At which biaxial strain in the (001) plane does the band gap of PbS (rock salt) reach 0.451 eV, within 0.008 eV? Calculations with PBE in GPAW 26.7.0 answer this. The available settings are 0, +0.75, +1.5 and +2.25 %, and no others.

The first run is at +2.25 %. It gives 0.535 eV.

Run one used an end setting and came out too high. That leaves settings on one side only. Next is +0.75 %, which gives 0.471 eV.

A linear estimate from the last two runs gives about +0.28 %. The closest setting we can use is 0 %. The result is 0.430 eV.

The target 0.451 eV lies between the results for 0 % and +0.75 %. Neither result is within the tolerance. The closest is +0.75 %, with 0.471 eV. A straight line between the two results reaches the target at about +0.38 %.